We look for the thickness of a film with (11-20) faces that brings the mean nearest-neighbour distance of HfMoN2 (P-6m2) to 2.062 Å, to within 0.003 Å, calculating with PBEsol in Quantum ESPRESSO 7.5. Only the settings 4.5, 6, 7.4 and 8.9 Å were available for the calculations.

We start at 7.4 Å, which gives 2.091 Å. That is too high, and one run does not tell us which way to go, so a second run follows at 8.9 Å. It gives 2.095 Å. Since the result moved away from the target, we try the other side at 4.5 Å. The result is 2.032 Å. The runs at 4.5 Å and 7.4 Å lie on either side of the target, so we go to 6 Å between them, which gives 2.063 Å. With this result inside the tolerance, we can stop the search.

Below is the full list of runs from this part of the work, in chronological order.

| thickness (Å) | mean nearest-neighbour distance (Å) |
|---|---|
| 7.4 | 2.091 |
| 8.9 | 2.095 |
| 4.5 | 2.032 |
| 6 | 2.063 |